The volume per atom of Ba2TiPbO6 (P4/mmm) as a function of pressure

We ask at which pressure the volume per atom of Ba2TiPbO6 (P4/mmm) reaches 14.202 Å³, within 0.050 Å³, and answer with MACE-MPA-0 calculations in MACE. Runs are available at 0, 2.5, 5 and 10 GPa and at no other setting.

Our first run uses 0 GPa and returns 14.753 Å³. With the value too high, the study turns to the side that the physics favours, because pressure lowers the volume per atom. It runs 5 GPa and obtains 14.222 Å³. That meets the target of 14.202 Å³ within the tolerance, and the search stops after two runs.